The aim is to find, among 12 crystals of four elements, a crystal whose Debye temperature is 308.36 K, to within 20.00 K. Candidates are calculated one after the other using SevenNet-0 in SevenNet. The mean nearest-neighbour distance of each candidate comes from earlier calculations and is collected in the following table.

```
candidate,mean nearest-neighbour distance (Å)
Mg6TeSeS4 (P3m1),2.509
HfTiAsC (P4/mmm),2.444
Hf3TaW2N6 (P-6),2.140
SiGeSn2O8 (Pm),1.918
Mg2SiSnN4 (Pc),1.884
BaSrRu2O6 (Imm2),2.137
Ba2ZrRuO6 (Fm-3m),2.222
Li2TaNbO6 (R-3),2.006
GaIn5As5P (Cm),2.563
Ba2CoNiO5 (P4/mmm),2.077
Al4SiSnO10 (Amm2),1.843
Cs3Mg3Br7Cl2 (C2/m),2.865
```

In earlier results for crystals of four elements, the ones with a larger mean nearest-neighbour distance mostly had a lower Debye temperature. This serves as a guide for the search. A first calculation for Ba2CoNiO5 yields a Debye temperature of 342.42 K. To bring the value down, a crystal with a larger mean nearest-neighbour distance is needed. BaSrRu2O6, with a mean nearest-neighbour distance of 2.137 Å, gives 317.69 K. That matches 308.36 K within the tolerance, so this crystal is the one sought, found after two runs.